## Searching crystals with the spinel structure for one with the wanted density

I went looking among 15 crystals with the spinel structure for one with a density of 3.492 g/cm³ (tolerance 0.100 g/cm³), running VASP 6.6.1 with PBE on one candidate after another.

I already had the mean atomic mass for all of them:

```
candidate  mean atomic mass (u)
Na2WO4                    41.97
CuRh2S4                   56.80
Cr2FeO4                   31.98
Al2CuO4                   25.93
Cr2NiO4                   32.38
Co2CuTe4                  98.83
CdFe2O4                   41.16
Co2CuO4                   35.06
CaBi2O4                   74.58
Al2CoO4                   25.27
Mg2SiO4                   20.10
Co2CuS4                   44.24
ZnCo2Se4                  71.30
Mn2ZnTe4                  97.95
Co2CuSe4                  71.04
```

For crystals with the spinel structure, previous results suggest that a higher mean atomic mass tends to mean a higher density, and I picked candidates accordingly. The first crystal I calculated was Cr2NiO4, which gave 5.190 g/cm³. That was too high. I tried Mg2SiO4 next, with a mean atomic mass of 20.10 u, which is lower, and found 3.463 g/cm³. That makes this the crystal I was after, matching 3.492 g/cm³ closely enough.